## Matching a target elastic constant C44 among crystals of space group P3m1

Calculations with PET-OMat-S+D3(BJ), run in UPET, are made one candidate at a time to find which of 8 crystals of space group P3m1 reaches an elastic constant C44 of 11 GPa, within 1 GPa.

The table lists the mean nearest-neighbour distance of each candidate, taken from earlier calculations.

| candidate | mean nearest-neighbour distance (Å) |
|---|---|
| Ga2AsP | 2.40 |
| GeSn3Se4S4 | 2.57 |
| Al2AsP | 2.39 |
| Bi6TeSe5 | 2.96 |
| Zr2HfSeS5 | 2.56 |
| MgZnCd2Te4 | 2.74 |
| In2AsP | 2.58 |
| GaInP2 | 2.41 |

Earlier results for crystals of space group P3m1 show that those with a larger mean nearest-neighbour distance mostly have a lower elastic constant C44. This guides the choice of candidates.

Calculating Zr2HfSeS5 first gives an elastic constant C44 of 15 GPa. Too high. A larger mean nearest-neighbour distance should help, so In2AsP (2.58 Å) comes next and yields 23 GPa. For In2AsP, the result moved away from the target. This shows that the mean nearest-neighbour distance is not the whole story. The search goes on from here. Since the value is too high, we turn to MgZnCd2Te4, with a larger mean nearest-neighbour distance of 2.74 Å. The result is 11 GPa. This crystal meets the target within the tolerance, which ends the search after three runs.